Which of the 15 crystals of space group I4_1/amd has a formation energy within 0.09 eV/atom of −2.09 eV/atom? I calculated the candidates in turn with PBEsol, using VASP 6.6.1.

Listed here is the mean nearest-neighbour distance of each candidate, as obtained in earlier calculations.

```
candidate  mean nearest-neighbour distance (Å)
LiTiO2                                   2.015
YAlN2                                    2.041
Mg2AgSn2                                 2.812
AuCl                                     2.288
Cd2AgSn2                                 2.847
CoRuSi4                                  2.326
CrB                                      1.953
YInN2                                    2.302
MgCrO4                                   1.718
SrSi2                                    2.601
CaCrS4                                   2.193
YGaN2                                    2.042
NbRuN2                                   2.137
LiFeO2                                   1.950
TaGaO4                                   1.845
```

Earlier results for crystals of space group I4_1/amd show that those with a larger mean nearest-neighbour distance mostly also have a higher formation energy, and this is used to guide the choice of candidates. Starting with Mg2AgSn2, the result is −0.12 eV/atom. That is too high, so the next candidate should have a smaller mean nearest-neighbour distance: YGaN2, at 2.042 Å. It gave −0.94 eV/atom. Since the result is above the target, I chose a crystal with a smaller mean nearest-neighbour distance, namely MgCrO4 (1.718 Å), which gave −2.15 eV/atom. This is the crystal in question, and the search ends after three runs.